A screen of crystals with the rock-salt structure by longitudinal speed of sound

Which of 10 crystals with the rock-salt structure has a longitudinal speed of sound of 10.292 km/s, within 0.100 km/s? The longitudinal speed of sound is calculated for one candidate at a time. The calculations use r2SCAN in the unnamed code.

The table below shows the known mean atomic mass of each candidate.

<table>
<tr><th>candidate</th><th>mean atomic mass (u)</th></tr>
<tr><td>MgTe</td><td>76.0</td></tr>
<tr><td>ScAs</td><td>59.9</td></tr>
<tr><td>InAs</td><td>94.9</td></tr>
<tr><td>BaTe</td><td>132.5</td></tr>
<tr><td>TiN</td><td>30.9</td></tr>
<tr><td>ScS</td><td>38.5</td></tr>
<tr><td>SnSe</td><td>98.8</td></tr>
<tr><td>SnSb</td><td>120.2</td></tr>
<tr><td>SnS</td><td>75.4</td></tr>
<tr><td>ScSb</td><td>83.4</td></tr>
</table>

Earlier results for crystals with the rock-salt structure show a trend. Those with a higher mean atomic mass mostly have a lower longitudinal speed of sound. This guides the choice.

Start with ScAs. The calculation gives 5.996 km/s. The value is too low. The next crystal, TiN, has a lower mean atomic mass: 30.9 u. It gives 10.234 km/s. This is the crystal we were looking for.